Runs with PBEsol in Quantum ESPRESSO 7.5 are used to find the pressure at which the Drude plasma energy of ReO3 (ReO3 type) equals 5.880 eV within 0.010 eV. Calculations are available only at the following settings: 0, 5, 10 and 15 GPa.

At 0 GPa, the result is 5.786 eV.

The opening run took the outermost setting and fell short of the target. This leaves a single direction open. Moving to 5 GPa gives 5.877 eV.

Here the result meets the tolerance, and the search ends.